We're searching for the share of N replaced by P that gives AlN (rock salt) a volume per atom of 8.3 Å³, plus or minus 0.4 Å³, by running PET-OMAD-S in UPET 0.3.1 at several settings. Runs exist for 0, 25, 50, 75 and 100 %. Those are the only settings we can pick from.

Our first setting is 50 %, and it gives 12.5 Å³. That's over the target, and a single run doesn't show the direction. So we try 75 %, and that gives 14.3 Å³. That moved us the wrong way, so we try 25 %, on the other side, and get 10.4 Å³. We're closer but still short of the target, so we go on to 0 %. That gives 8.3 Å³. That is within the tolerance, so the search ends here, after four runs.